### Finding the pressure that gives YB6 (Pm-3m) a target lattice parameter a

For YB6 (Pm-3m), the pressure giving a lattice parameter a of 4.090 Å within 0.003 Å is sought through r2SCAN calculations in the unnamed plane-wave code. Runs are available at 0, 2.5, 5, 7.5 and 10 GPa and at no intermediate values.

We start at 7.5 GPa and obtain 4.036 Å. The value so far is too low. Since pressure usually shortens the lattice parameters, the next run uses 5 GPa and gives 4.053 Å.

Next comes 0 GPa, the setting closest to the linear estimate of about -0.4 GPa. It gives 4.089 Å. Agreement with the target of 4.090 Å is within the tolerance, which concludes the search after three runs.

In order of execution, the calculations discussed above are as follows.

| pressure (GPa) | a (Å) |
|---|---|
| 7.5 | 4.036 |
| 5 | 4.053 |
| 0 | 4.089 |